### Screening films that contain tellurium for a desired ionisation energy

The aim is to identify which of 9 films that contain tellurium has an ionisation energy of 5.20 eV, to within 0.01 eV. The ionisation energy is calculated with PBEsol in GPAW 26.7.0, one candidate at a time. The following table lists the band gap of the candidates, taken from earlier calculations.

```
candidate         crystal structure    film  band gap (eV)
Cd5Te4Se(010)                   R3m   6.8 Å           1.47
Cd5HgTe3Se3(010)                 Cm   6.7 Å           1.23
PbTe(010)                 NiAs type   7.7 Å           0.50
ZnBeTeS(010)                     Cm   5.8 Å           1.58
RbHfAgTe3(001)               P2_1/m  10.0 Å           0.75
YAgTe2(100)                 P-42_1m  10.4 Å           0.54
InAuTe2(11-20)                 P3m1   4.5 Å           1.44
Zn2HgTe2Se(100)                Imm2   6.4 Å           1.26
CdHg2Te3(010)                  Imm2  20.7 Å           0.37
```

Earlier results for films that contain tellurium show that those with a larger band gap mostly also have a higher ionisation energy. This tendency guides the choice of candidates here.

For Cd5Te4Se(010), the first crystal considered, the ionisation energy comes out as 5.31 eV. To lower the result, a candidate with a smaller band gap is selected, namely Zn2HgTe2Se(100) (1.26 eV). It yields 5.20 eV. With this result, the crystal sought has been found, the target of 5.20 eV having been met after two runs.